Picking one of the crystals of space group P3m1 by its density

Among 15 crystals of space group P3m1, one with a density of 3.7 g/cm³ is wanted. Results within 0.4 g/cm³ count as a match. The density comes from PBEsol calculations in VASP, done for one candidate after another. The table below shows the known mean atomic mass of each candidate.

| candidate | mean atomic mass (u) |
|---|---|
| LaScS3 | 56.0 |
| AlCoIr2 | 117.6 |
| MnCrSbP | 64.9 |
| MnCdTe2 | 105.6 |
| Al3In3As2N4 | 52.6 |
| AlB2PN2 | 17.9 |
| Hg6TeSe4S | 139.9 |
| TiAlN2 | 25.7 |
| Si3Ge9Sn4 | 75.8 |
| CdCu2HgS4 | 71.0 |
| MgCdAsCl | 61.8 |
| Si3C | 24.1 |
| SiSn4C3 | 67.4 |
| TiTa3Co8 | 88.5 |
| Ge5SnPb6 | 143.8 |

We use a trend to guide the search. For crystals of space group P3m1, earlier results link a higher mean atomic mass to a higher density in most cases. I started with TiTa3Co8. The calculation gives 12.2 g/cm³. This result is too high. So the next candidate should have a lower mean atomic mass. I chose AlB2PN2, with a mean atomic mass of 17.9 u. It gives 3.1 g/cm³. From the last two results, a straight line points to a mean atomic mass near 22.6 u. Among those left, Si3C has the closest value, 24.1 u. The calculation gives 2.8 g/cm³. The rule of thumb did not work for Si3C. Its result moved away from the target. Clearly, the mean atomic mass is not the only factor. The search goes on. Since the value is too low, the search moves to a higher mean atomic mass. The next candidate is TiAlN2, with 25.7 u. It gives 3.8 g/cm³. This crystal meets the target. No further candidates need to be checked.